Search over 14 films that contain chlorine for an ionisation energy of 8.0 eV, within 0.2 eV. Method: r2SCAN. Program: VASP. One candidate per run. Known band gap, taken from earlier calculations, per candidate:

```json
[
  {"candidate": "NaCl(001)", "crystal structure": "rock salt", "film": "14.0 Å", "band gap (eV)": 5.97},
  {"candidate": "CsTlICl(110)", "crystal structure": "P4mm", "film": "6.8 Å", "band gap (eV)": 3.88},
  {"candidate": "Li5NCl2(11-20)", "crystal structure": "R-3m", "film": "3.6 Å", "band gap (eV)": 1.49},
  {"candidate": "PbClF(11-20)", "crystal structure": "P6_3/mmc", "film": "8.5 Å", "band gap (eV)": 4.39},
  {"candidate": "SrCl2(110)", "crystal structure": "fluorite", "film": "22.0 Å", "band gap (eV)": 5.36},
  {"candidate": "Rb2CuBr2Cl2(001)", "crystal structure": "Cmce", "film": "3.6 Å", "band gap (eV)": 1.22},
  {"candidate": "KClO3(11-20)", "crystal structure": "R3m", "film": "14.3 Å", "band gap (eV)": 5.78},
  {"candidate": "SrCaPCl(110)", "crystal structure": "P4/mmm", "film": "12.1 Å", "band gap (eV)": 1.04},
  {"candidate": "Ba2PCl(11-20)", "crystal structure": "R-3m", "film": "4.6 Å", "band gap (eV)": 1.66},
  {"candidate": "LaClO(100)", "crystal structure": "P4/nmm", "film": "12.4 Å", "band gap (eV)": 4.60},
  {"candidate": "BaClF(100)", "crystal structure": "P4/nmm", "film": "6.5 Å", "band gap (eV)": 5.34},
  {"candidate": "CaCl2(010)", "crystal structure": "Pnnm", "film": "19.2 Å", "band gap (eV)": 5.85},
  {"candidate": "Cs2TeCl6(111)", "crystal structure": "Fm-3m", "film": "6.0 Å", "band gap (eV)": 3.05},
  {"candidate": "CaClF(11-20)", "crystal structure": "P6_3/mmc", "film": "3.9 Å", "band gap (eV)": 6.18}
]
```

Earlier results for films that contain chlorine show that a larger band gap mostly goes with a higher ionisation energy. This guides the choice. The first candidate is Li5NCl2(11-20). Its ionisation energy is 3.1 eV. Below the target. A larger band gap is needed, so CaClF(11-20) comes next, with 6.18 eV. Its result is 8.4 eV. Linear estimate: a band gap of about 5.83 eV. Nearest remaining candidate: CaCl2(010), with 5.85 eV. Result: 8.1 eV. This is the crystal searched for. The search ends.